The question is which pressure gives BaSrZrHfO6 (Pmmm) a lattice parameter c of 5.809 Å, within 0.005 Å. It was answered by calculations with LDA in the unnamed plane-wave code. Bear in mind that we can only look at 0, 2.5, 5, 7.5 and 10 GPa, since those are the settings for which runs can be done here.

A first calculation at 5 GPa yields 5.762 Å. The value so far is too low. Since pressure usually shortens the lattice parameters, the next setting to try is 2.5 GPa, which gives 5.786 Å. From the last two runs, a linear estimate places the target at about 0.1 GPa. At 0 GPa, the closest available setting, the result is 5.812 Å. That meets the target within the tolerance, which ends the search after three runs.